Question: which of 15 point defects in crystals that contain selenium has a change in volume per atom of 1.22 %, within 0.20 %? The change in volume per atom is calculated with PBE+D3(BJ) in VASP, one candidate at a time. The distance to the site's neighbours of each candidate is known from earlier calculations. The table lists them.

```
candidate,crystal structure,defect,mean distance to neighbours (Å)
Rb3KSe2Br6Cl6,R3m,"Pt-doped, cell of 36 atoms",2.419
Hf2TeSe3,P3m1,"Sb-doped, cell of 24 atoms",2.887
ZrTiSe2S2,P3m1,"Cl-doped, −3% biaxial strain in the (0001) plane, cell of 24 atoms",2.606
TiSnSe4,P-3m1,"Nb-doped, +1% biaxial strain in the (0001) plane, cell of 24 atoms",2.628
W2Mo2Se3S5,P3m1,16.7% I,2.823
AlAsSe2S2,P-4,"Si-doped, cell of 24 atoms",2.221
Bi3SbTe4Se2,R3m,"Sn-doped, cell of 30 atoms",3.087
TaSe2,CdI2 type,"12.5% P, −2.25% biaxial strain in the (0001) plane",2.459
WSeS,P3m1,16.7% Bi,2.951
Mo2SeS3,R3m,"V-doped, cell of 24 atoms",2.352
Sn2SeS3,P3m1,"V-doped, cell of 24 atoms",2.474
NbWSe2S2,P-6m2,11.1% Sb,2.686
WMoSe4,P-6m2,"In-doped, cell of 24 atoms",2.690
CrMoSe2S2,P3m1,25% I,2.835
Pt3TeSe5,P3m1,"Bi-doped, cell of 36 atoms",2.759
```

In earlier data on point defects in crystals that contain selenium, candidates whose distance to the site's neighbours is larger mostly also have a change in volume per atom that is larger. The next pick relies on this.

The first candidate is V-doped Mo2SeS3. Its change in volume per atom is −1.63 %. Too low, so the search moves to a larger distance to the site's neighbours. In-doped WMoSe4 has 2.690 Å and gives 2.98 %. A straight line through the last two results puts the target at a distance to the site's neighbours of about 2.561 Å. Of the candidates left, Cl-doped ZrTiSe2S2 comes nearest, with 2.606 Å. It gives 0.17 %. By a straight line through the two latest results, the target lies near a distance to the site's neighbours of 2.637 Å. Nb-doped TiSnSe4 is closest among the rest, at 2.628 Å, and gives 0.64 %. That is too low. So the next candidate has a larger distance to the site's neighbours: NbWSe2S2 with 11.1% Sb, with 2.686 Å. It gives 1.15 %. This is the one that was looked for, with the target of 1.22 % met.